This section finds the biaxial strain in the (001) plane giving ZrHfSiGe (Pm) a strain normal to the plane of 2.01 %, within 0.20 %, using PBEsol calculations in Quantum ESPRESSO. The permitted settings are -2, -1, +1 and +2 %. No other values can be requested.

Run 1: +1 %, result -0.91 %. Value so far: too low. Physically, a crystal that is stretched in a plane usually gets thinner across it. The search therefore moves to -2 %, with the result 2.00 %. This is within the tolerance, and the search ends.